### Finding the pressure that gives Mg2Sn (antifluorite) the mean nearest-neighbour distance we want

Suppose we want the mean nearest-neighbour distance of Mg2Sn (antifluorite) to be 2.855 Å, give or take 0.001 Å. What pressure is needed? Calculations with LDA, using GPAW 26.7.0, will tell us. Each calculation has to use one of the settings listed here: 0, 0.5, 1 and 1.5 GPa.

At 0 GPa, the first run comes out at 2.884 Å. With the value currently too high, we can use the fact that pressure usually brings the atoms closer together. This points us to 0.5 GPa, which gives 2.874 Å. Using a linear estimate based on the last two runs, the target should lie at about 1.45 GPa. We try 1.5 GPa, the nearest available setting, which gives 2.855 Å. That falls within the tolerance, and the search is complete.